### Finding the strain along [0001] under uniaxial stress that gives BaGa2H2 (P-3m1) the wanted density

Let's find which strain along [0001] under uniaxial stress brings the density of BaGa2H2 (P-3m1) to 5.19 g/cm³, within 0.01 g/cm³. The calculations use PET-MAD-S 1.6 in UPET. Runs exist for -3, -1.5, 0, +1.5 and +3 %. Those are the only settings we can pick from.

Our first setting is 0 %, and it gives 5.29 g/cm³. The current value is too high. It is known that stretching a crystal usually lowers its density. Following that, the next setting is +3 %, with a result of 5.19 g/cm³. This result is within the tolerance, which ends the search.